My goal was a band gap of 2.30 eV for CaS (rock salt), within 0.01 eV, by adjusting the pressure. I did the calculations in Quantum ESPRESSO at the PBE level. The settings available to me are 0, 1, 2, 3 and 4 GPa, and nothing in between.

My first run, at 1 GPa, gave 2.35 eV. The value was above the target. Since a single run doesn't show the direction, I made a second one at 2 GPa, which gave 2.31 eV. This is close enough to 2.30 eV, and the search ended with that run.